For MnCo3 (P4/mmm), we look for the biaxial strain in the (001) plane that gives a mean nearest-neighbour distance of 2.4268 Å (within 0.0009 Å). Calculations with PBEsol in Quantum ESPRESSO will tell us. The available settings are -2, -1, 0, +1 and +2 %. No values in between can be computed here.

The first run is at 0 %. It gives 2.4212 Å. We are too low at the moment. Recall that stretching a crystal usually moves its atoms apart. This points us to +1 %, which gives 2.4264 Å. This is within the tolerance, and the search ends. In total we made two runs.